The question here is at which pressure the minimum direct gap of W3MoO12 (Cm) reaches 2.763 eV, within 0.005 eV. I answered it with HSE06@PBE calculations in GPAW 26.7.0. All structures had first been relaxed using r2SCAN. I could run the calculations only at the following settings: 0, 2.5, 5 and 10 GPa.

I began at 0 GPa, which gave 2.796 eV. At the extreme setting used first, the result came out too high. This left settings on one side only, and the following run, at 5 GPa, gave 2.750 eV. The last two runs, joined by a straight line, point to about 3.6 GPa. I therefore calculated at 2.5 GPa and obtained 2.764 eV. I reached the target after three runs: 2.5 GPa gives 2.764 eV.